Screening of crystals that contain lanthanum for a target mean nearest-neighbour distance

We searched 11 crystals that contain lanthanum for a crystal whose mean nearest-neighbour distance equals 2.92 Å to within 0.04 Å, calculating one candidate at a time with MACE-MPA-0 in MACE.

Known values of the mean atomic mass for all candidates were as follows.

<table>
<tr><th>candidate</th><th>structure</th><th>mean atomic mass (u)</th></tr>
<tr><td>KNaLa2Sn4O12</td><td>I4/mmm</td><td>50.34</td></tr>
<tr><td>LaScInBiO6</td><td>Pm</td><td>60.37</td></tr>
<tr><td>La2AlNiO6</td><td>P4/mmm</td><td>45.95</td></tr>
<tr><td>LaLuO3</td><td>I4/mcm</td><td>72.38</td></tr>
<tr><td>La2MgCu2</td><td>P4/mbm</td><td>85.84</td></tr>
<tr><td>La2NiSnO6</td><td>P2_1/c</td><td>55.12</td></tr>
<tr><td>LaY3Si6N8O6</td><td>Cm</td><td>32.59</td></tr>
<tr><td>La2Y2ScAl3O12</td><td>P-4</td><td>38.68</td></tr>
<tr><td>LaGa3</td><td>Cu3Au type</td><td>87.02</td></tr>
<tr><td>La2AlFeO6</td><td>P4/mmm</td><td>45.66</td></tr>
<tr><td>LaNbS4</td><td>C2/c</td><td>60.01</td></tr>
</table>

Earlier results for crystals that contain lanthanum showed that those with a higher mean atomic mass mostly had a larger mean nearest-neighbour distance. This guided the choice of candidates. The first candidate was KNaLa2Sn4O12, for which the mean nearest-neighbour distance came out as 2.20 Å. Since the value fell short of the target, the next candidate had a higher mean atomic mass. This was La2MgCu2 (85.84 u), which gave 2.91 Å. With this result, the crystal that was looked for had been found.